Among 9 crystals of space group R-3m that contain silicon, which one has a density of 4.948 g/cm³, within 0.100 g/cm³? PBE calculations in CP2K are run for one candidate at a time.

For every candidate, the mean atomic mass is already known. It is listed below.

| candidate | mean atomic mass (u) |
|---|---|
| CoRuSi4 | 45 |
| LaPt2Si | 139 |
| Co3NiSi8 | 38 |
| CoPtSi2Ge2 | 76 |
| TiRuSi4 | 44 |
| NiCuSi4 | 39 |
| LaPd2Si | 95 |
| CoPtSi4 | 61 |
| LaNi2Si | 71 |

Trend for crystals of space group R-3m that contain silicon: higher mean atomic mass, mostly higher density. Used to guide the search.

First candidate: LaPd2Si, with 7.649 g/cm³.

That is too high. So the next candidate has a lower mean atomic mass: CoPtSi4, with 61 u. It gives 6.988 g/cm³.

The result is above the target. Co3NiSi8 has a lower mean atomic mass (38 u) and is tried next. It gives 4.930 g/cm³.

That matches 4.948 g/cm³. Search done after three runs.